Selecting among crystals with the fluorite structure that contain oxygen by density

The runs below search 10 crystals with the fluorite structure that contain oxygen for one with a density of 5.1 g/cm³, within 0.1 g/cm³. Candidates are taken in turn, and each is calculated with SevenNet-l3i5 in SevenNet 0.13.0. The table below gives the mean atomic mass of each candidate, which was already known before the search began.

```
candidate  mean atomic mass (u)
GeO2                         35
SiO2                         20
TiO2                         27
VO2                          28
HfO2                         70
ZrO2                         41
SnO2                         50
CO2                          15
SbO2                         51
CeO2                         57
```

Since earlier results for crystals with the fluorite structure that contain oxygen show that those with a higher mean atomic mass mostly also have a higher density, the mean atomic mass served as a guide in choosing the next candidate.

Calculating SbO2 first yields a density of 6.9 g/cm³. The result is too high. A crystal with a lower mean atomic mass is chosen next, namely GeO2, with 35 u, and the calculation gives 6.1 g/cm³. A linear estimate from the last two results suggests a mean atomic mass of about 15 u. Among the crystals not yet calculated, CO2 is the closest, at 15 u, and its result is 3.3 g/cm³. From a straight line through the previous two points, the target should correspond to a mean atomic mass of about 28 u. The candidate nearest to this is VO2, with 28 u, which gives 5.1 g/cm³. This crystal is the one that was looked for, and the search stopped here.